At what pressure does the lattice parameter a of ScTaO4 (P-4m2) come to 3.4632 Å, within 0.0009 Å? To answer this, we carried out PBEsol calculations with Quantum ESPRESSO 7.5. The setting can take only the values 0, 1.5, 3 and 4.5 GPa, and no other values were available for the calculations.

A first run at 0 GPa gives 3.4816 Å. Our value is too high. We know that pressure usually shortens the lattice parameters, so the next setting to try is 1.5 GPa, and it yields 3.4752 Å. Fitting a straight line to the last two points gives an estimate of about 4.3 GPa. The next run is at the nearest available setting, 4.5 GPa, and gives 3.4630 Å. This value is close enough to the target of 3.4632 Å, and no further runs are needed.

Each run mentioned in the text appears in the table below, arranged in the order of calculation.

```json
[
  {"pressure (GPa)": 0, "a (Å)": 3.4816},
  {"pressure (GPa)": 1.5, "a (Å)": 3.4752},
  {"pressure (GPa)": 4.5, "a (Å)": 3.4630}
]
```